**Finding the strain along [001] under uniaxial stress that gives Ba2SnO4 (I4/mmm) a chosen maximum zone-centre phonon frequency without LO shift**

The question was at which strain along [001] under uniaxial stress the maximum zone-centre phonon frequency without LO shift of Ba2SnO4 (I4/mmm) reached 621 cm⁻¹, within 1 cm⁻¹. We answered it with PBEsol calculations in VASP. We could run the calculations at -0.8, 0, +0.8 and +1.6 % and at no other settings.

We started at 0 %. The result was 605 cm⁻¹. This was too low. With one run only, the direction was unknown. A run at +1.6 % gave 621 cm⁻¹. The target was 621 cm⁻¹, and this result fell within the tolerance. The search ended.